### Screening crystals that contain copper by Drude plasma energy

Which of 9 crystals that contain copper has a Drude plasma energy of 7.72 eV, within 0.06 eV? To answer this, LDA calculations in SIESTA 5.4.2 were run for one candidate at a time.

For reference, the candidates' volumes per atom from earlier calculations were as follows.

```
candidate          volume per atom (Å³)
In2CuAu (P-3m1)                    19.3
CuAuSn2 (P-3m1)                    19.7
CuAgRu (P3m1)                      13.5
Al2Cu (CdI2 type)                  13.9
CuPt (R-3m)                        13.1
Cu3Pt (Pmmm)                       11.9
CuPt2 (CdI2 type)                  13.6
AlCuAg (P3m1)                      14.1
ScCu (CsCl type)                   15.7
```

Earlier results for crystals that contain copper showed that those with a larger volume per atom mostly had a higher Drude plasma energy. This trend guided the choice of candidates.

For CuPt, the first candidate, the result was 7.29 eV. Below target, so the search moved to a larger volume per atom: AlCuAg (14.1 Å³) gave 7.80 eV. A straight line through the last two results put the target at a volume per atom of about 13.9 Å³. Of the remaining candidates, Al2Cu came nearest (13.9 Å³) and gave 7.75 eV. This crystal met the target, so the search stopped here.